Search among crystals of space group I4/mmm for a given Fermi velocity

The aim is to find which of 8 crystals of space group I4/mmm has a Fermi velocity of 2.506 ×10⁵ m/s, within 0.300 ×10⁵ m/s. The Fermi velocity is calculated for one candidate at a time with AM05 in Quantum ESPRESSO 7.5. Geometries come from a prior relaxation with PBEsol. Each candidate's mean atomic mass is known beforehand and is given in the table below.

| candidate | mean atomic mass (u) |
|---|---|
| Pt2Si | 139.4 |
| RbI3 | 116.5 |
| CuPd3 | 95.7 |
| TaPd3 | 125.1 |
| AgPd3 | 106.8 |
| Au3Sn | 177.4 |
| In3Sn | 115.8 |
| RbBr3 | 81.3 |

The choice is guided by earlier results for crystals of space group I4/mmm: a higher Fermi velocity is mostly found where the mean atomic mass is higher.

TaPd3 is calculated first and gives 5.366 ×10⁵ m/s. The result is too high, so the next candidate has a lower mean atomic mass: AgPd3, at 106.8 u. It gives 2.487 ×10⁵ m/s. With this result the target of 2.506 ×10⁵ m/s is met, and the search stops after two runs.